Which of 16 crystals of space group Pm-3m has a density of 6.7 g/cm³, to within 0.4 g/cm³? We calculate the density with PBEsol in the unnamed code, one candidate at a time.

As a guide, the following table lists the mean atomic mass of each candidate, which is known beforehand.

| candidate | mean atomic mass (u) |
|---|---|
| V | 50.9 |
| Ba | 137.3 |
| Ca3SnO | 51.0 |
| Mg3SnO | 41.5 |
| Pb | 207.2 |
| Hg | 200.6 |
| C | 12.0 |
| Cr | 52.0 |
| Sr3SnO | 79.5 |
| Sr3AsN | 70.4 |
| Ga | 69.7 |
| Ta4C3 | 108.5 |
| Mo | 96.0 |
| Ga3InN | 67.6 |
| Ir | 192.2 |
| Mg | 24.3 |

In earlier results for crystals of space group Pm-3m, candidates with a higher mean atomic mass have mostly had a higher density, which points the search in a useful direction.

We start with V, whose density comes out as 6.0 g/cm³.

The result lies below the target. We therefore move to Ga3InN, with a higher mean atomic mass of 67.6 u, and obtain 6.7 g/cm³.

So this crystal is the answer, matching 6.7 g/cm³ closely enough.